The question addressed is which strain along [010] under uniaxial stress brings the transverse strain of SiGe6Pb (Amm2) to 0.36 %, within 0.04 %. Answers are obtained from PBE calculations carried out in GPAW 26.7.0. Within this study, a crystal can be evaluated at -1.6, -0.8, +0.8 and +1.6 % only.

The first run, at -0.8 %, gives 0.18 %. The result up to this point is too low. Given that a crystal that is stretched in one direction usually shrinks across it, the setting -1.6 % is examined next. It gives 0.35 %. With this result inside the tolerance, the search is complete after two runs.